This search determines the biaxial strain in the (001) plane that brings the volume per atom of Ca2CrO4 (I4/mmm) to 12.3 Å³, within 0.1 Å³. Calculations use PBE and are performed in VASP. Runs are available only at the following settings: -1.5, 0, +1.5 and +3 %.

The first run is made at 0 % and gives 11.9 Å³.

As stretching a crystal usually gives it more volume, a value that is too low indicates on which side to continue. The next run uses +3 % and yields 12.3 Å³.

The tolerance is met. No further runs are made.